Among 8 crystals of space group R-3m, a crystal is sought whose density of states near the Fermi level equals 0.429 states/eV per atom to within 0.006 states/eV per atom. Candidates are calculated one after the other with rev-vdW-DF2 in Quantum ESPRESSO 7.5. All values refer to crystal structures that had been relaxed with PBE in an earlier step. For all candidates, the mean atomic mass is available beforehand. The values are as follows.

| candidate | mean atomic mass (u) |
|---|---|
| TiWC2 | 63.9 |
| PdPt4 | 177.3 |
| In2SbP | 95.6 |
| TiTaC2 | 63.2 |
| Al2SbP | 51.7 |
| Ga2SbP | 73.0 |
| NbWC2 | 75.2 |
| TaNbC2 | 74.5 |

Earlier results for crystals of space group R-3m show that those with a higher mean atomic mass mostly have a higher density of states near the Fermi level. This guides the choice of candidates.

1. A first calculation for In2SbP yields 0.498 states/eV per atom.
2. With the value too high, NbWC2 is chosen next for its lower mean atomic mass of 75.2 u. Its result is 0.427 states/eV per atom.

This crystal is the one looked for, and no further candidates need to be examined.